## Adjusting the lattice parameter a of Ge2AsP (single layer) by share of Ge replaced by Si

We want to find the share of Ge replaced by Si at which the lattice parameter a of Ge2AsP (single layer) comes to 3.6108 Å, to within 0.0060 Å, and use PET-OMat-S calculations in UPET 0.3.1 for this purpose. Runs exist for 0, 16.7, 50, 83.3 and 100 % and for no other settings, so the question has to be answered on this grid.

At 50 %, the starting point, the result is 3.6669 Å. Too high, then. To learn which way to go, a second run is made at 0 %, and it gives 3.7289 Å.

From a straight line through the two latest points, the target should lie near 95 %. The closest setting available, 100 %, yields 3.6089 Å. This meets the target. The setting sought is 100 %, with 3.6089 Å, found after three runs.